Search over pressure for B6PN5 (R32). Goal: lattice parameter c = 19.814 Å within 0.080 Å. Runs: rev-vdW-DF2, VASP. Runs are available only at 0, 1, 2 and 4 GPa.

Start at 0 GPa. Result: 20.344 Å.

Because pressure usually shortens the lattice parameters, a value that is too high calls for a step toward 2 GPa. Run at 2 GPa: 19.393 Å.

Estimate by straight line: 1.1 GPa. Next run at 1 GPa: 19.807 Å.

This is within the tolerance around the target of 19.814 Å, so the search ends here after three runs.